**Setting the volume per atom of Y2ZnPt (P4/mmm) by biaxial strain in the (001) plane**

The goal is the biaxial strain in the (001) plane at which Y2ZnPt (P4/mmm) has a volume per atom of 22.40 Å³, to within 0.02 Å³. Each run uses PBE in VASP 6.6.1. The available settings are -0.5, 0, +0.5 and +1 %. No others can be computed.

Start at 0 %. This gives 22.16 Å³. Current value: too low. Because stretching a crystal usually gives it more volume, we move to +0.5 %. Result: 22.28 Å³. Assuming a straight line through the last two runs, the target falls at about +1.00 %. The nearest setting, +1 %, gives 22.39 Å³. This meets the target, 22.40 Å³, within the tolerance. The search took three runs.